**The mean nearest-neighbour distance of AlN (wurtzite) as a function of thickness of a film with (10-10) faces**

To determine the thickness of a film with (10-10) faces that gives AlN (wurtzite) a mean nearest-neighbour distance of 1.824 Å (within 0.002 Å), I performed calculations with PBEsol in VASP. The available data are limited to the settings 8.1, 10.8, 13.5 and 16.2 Å.

At 13.5 Å, the starting point, the result is 1.851 Å.

The value is above the target, and a single run does not show which way to go. A second calculation at 16.2 Å gives 1.857 Å.

The direction was wrong. On the other side, at 10.8 Å, I find 1.840 Å.

The last step went in the right direction but not far enough, so I moved further, to 8.1 Å. This gives 1.823 Å.

With this result inside the tolerance, no further runs are needed. The search took four runs.